Choice of biaxial strain in the (0001) plane for a target volume per atom in TaSiC2 (P6_3mc)

At what biaxial strain in the (0001) plane does TaSiC2 (P6_3mc) have a volume per atom of 12.558 Å³, to within 0.020 Å³? I find out with calculations in VASP, using PBEsol. I can only run calculations at the following settings: 0, +0.75, +1.5 and +2.25 %.

The first run, at +1.5 %, gives 12.439 Å³.

Because stretching a crystal usually gives it more volume, a value that is too low tells me which side to search. I choose +2.25 % and obtain 12.571 Å³.

This result lies close enough to 12.558 Å³, and the search ends after two runs.